Out of 11 crystals that contain arsenic, we want the one with an elastic constant C44 of 47.5 GPa, within 2.0 GPa. Candidates are calculated in turn with GFN1-xTB, using tblite 0.8.0. The table shows the volume per atom of every candidate, taken from earlier calculations.

```
candidate	structure	volume per atom (Å³)
AlB5As2P4	P3m1	13.889
Al2Ga5As5P2	R3m	22.921
B4SbAs2P	P-42m	13.596
Al2Ga3As2P3	R3m	22.377
AlGa4As4P	R3m	23.201
AlGa5As6	R3	23.618
Ga7As3P4	R3m	23.066
Al6AsP5	P-4m2	21.469
Al2AsP	I-42d	21.446
In3TlAs4	P3m1	28.792
Al4Ga2As5P	P3m1	22.276
```

Among crystals that contain arsenic, a larger volume per atom has mostly gone with a lower elastic constant C44 in earlier results. That guides which candidate we try. First up is Al2Ga5As5P2, which gives 27.7 GPa. Too low, which points to a smaller volume per atom. Al2AsP, at 21.446 Å³, gives 45.8 GPa. The search ends with Al2AsP at 45.8 GPa, after two runs.